This entry seeks the pressure at which CdPbSe2 (P4mm) has a density of 8.1 g/cm³. A deviation of 0.1 g/cm³ is accepted. The runs use r2SCAN+rVV10 in VASP. The permitted settings are 0, 1, 2 and 4 GPa. Runs at other settings are not possible.

At 0 GPa the result is 7.1 g/cm³.

The result up to now is too low. The relevant fact is that pressure raises the density. This points toward 2 GPa. At 2 GPa the value is 7.6 g/cm³.

A straight line through the two latest points reaches the target at roughly 4.0 GPa. The setting 4 GPa comes closest. The run there gives 8.0 g/cm³.

The tolerance is met. The search is complete after three runs.